For NaF (rock salt), we want a Debye temperature of 464.49 K (within 8.00 K) and ask which share of F replaced by Cl gives it. Calculations with PBE in VASP 6.6.1 were used to find out. The calculations could be done at 0, 25, 50, 75 and 100 % only.

The run at 25 % comes out at 399.48 K. This is too low, and one run cannot tell us which way to go, so we tried 75 % next. It gives 326.66 K.

The last step went the wrong way, so we tried 0 %, on the other side. It gives 469.58 K. We stopped here, since this result is within the tolerance. In total the search took three runs.